Here we search for the thickness of a film with (001) faces that brings the minimum direct gap of MgTe (rock salt) to 1.32 eV, to within 0.02 eV. Each trial is a calculation with r2SCAN in the unnamed code. Only 9, 11.9, 14.9 and 17.9 Å are available as settings for the runs, and any answer must be chosen from among them.

A first run at 9 Å gives us 1.81 eV. Since the first run sat at the edge of the available settings and its value was too high, all remaining candidates lie on one side. Of these, 14.9 Å comes next, and it gives 1.45 eV. That step helped, though not enough. Going further, to 17.9 Å, we get 1.33 eV. We have found the setting we were looking for: 17.9 Å gives 1.33 eV, which meets the target of 1.32 eV after three runs.